For BeSe (zinc blende), we look for the pressure that gives a band gap of 2.47 eV (within 0.01 eV). Calculations with PBEsol in the unnamed code will tell us. Keep in mind that we cannot pick any setting we like. Runs exist for -2, -1, 0, 0.9, 2.1, 4.5, 9, 15, 22.5 and 30 GPa and nothing else.

We begin with a run at 0.9 GPa. It returns 2.44 eV. That is too low. One run does not tell us which way to go. So we make a second run, at 9 GPa. It gives 2.24 eV. A linear estimate gives about -0.32 GPa. We pick 0 GPa, the closest available setting. The run gives 2.47 eV. This is close enough to the target of 2.47 eV. We stop here.